A screen of crystals of space group P4mm by maximum zone-centre phonon frequency without LO shift

Calculations with PET-OMAD-S, run in UPET 0.3.1, are made one candidate at a time to find which of 11 crystals of space group P4mm reaches a maximum zone-centre phonon frequency without LO shift of 937.52 cm⁻¹, within 30.00 cm⁻¹.

The table below lists the mean atomic mass of each candidate, which is already known.

```json
[
  {"candidate": "W3MoSi5Ge3", "mean atomic mass (u)": 83.82},
  {"candidate": "TiAlCu2", "mean atomic mass (u)": 50.49},
  {"candidate": "WMoO6", "mean atomic mass (u)": 46.97},
  {"candidate": "Hf3TiCN3", "mean atomic mass (u)": 79.67},
  {"candidate": "Al3CoNiRu", "mean atomic mass (u)": 49.94},
  {"candidate": "BaTiAg2Sb4", "mean atomic mass (u)": 111.00},
  {"candidate": "TiTaV2Ge2", "mean atomic mass (u)": 79.33},
  {"candidate": "Ti2CuAg", "mean atomic mass (u)": 66.79},
  {"candidate": "Mg3Ag13", "mean atomic mass (u)": 92.20},
  {"candidate": "Na2Cu2TeSe", "mean atomic mass (u)": 63.27},
  {"candidate": "PbTiO3", "mean atomic mass (u)": 60.61}
]
```

For crystals of space group P4mm, earlier results suggest that the mean atomic mass and the maximum zone-centre phonon frequency without LO shift tend to move in opposite directions. Candidates with a higher mean atomic mass are therefore expected to have a lower maximum zone-centre phonon frequency without LO shift.

1. We start with WMoO6, which gives 996.86 cm⁻¹.
2. To bring the value down, the search moves to a higher mean atomic mass. With 50.49 u, TiAlCu2 is chosen, and it gives 299.69 cm⁻¹.
3. Since the value is too low, we turn to Al3CoNiRu, with a lower mean atomic mass of 49.94 u. The result is 380.90 cm⁻¹.

No match was found. The expected mean atomic mass lies between 46.97 u and 49.94 u, based on the results collected and on the rule that steered the search. None of the candidates not yet tried falls inside this interval. The one that came closest was WMoO6, with 996.86 cm⁻¹.